Identification of a crystal with the required band gap among crystals of space group Fmmm

From 11 crystals of space group Fmmm, a crystal with a band gap of 2.1 eV, within 0.2 eV, is to be found. Candidates are calculated singly with HSE06@PBE in GPAW 26.7.0. All structures had been relaxed with PBEsol before the values were calculated.

For each candidate, the known mean atomic mass is given in the following table.

| candidate | mean atomic mass (u) |
|---|---|
| RbGaTeSe | 90.44 |
| Cs2Pb2Br3Cl3 | 102.63 |
| Cs2Pb2IBr2Cl3 | 107.33 |
| Cs2Pb2I3Br2Cl | 125.62 |
| HfGeO4 | 52.52 |
| HfSiO4 | 45.10 |
| Rb2Pt3S4 | 98.27 |
| Cd3Br2Cl2F2 | 67.33 |
| GaTlTeSe | 120.17 |
| Cs2AgAuO2 | 100.44 |
| BaTeSe | 114.63 |

Earlier results for crystals of space group Fmmm show that those with a higher mean atomic mass mostly have a smaller band gap. This is used to guide the choice of candidates.

The first candidate is HfGeO4, with a band gap of 5.7 eV. Since the value is too high, Cs2Pb2IBr2Cl3 is calculated next for its higher mean atomic mass of 107.33 u. The result is 2.1 eV. The crystal sought is thus identified after two runs.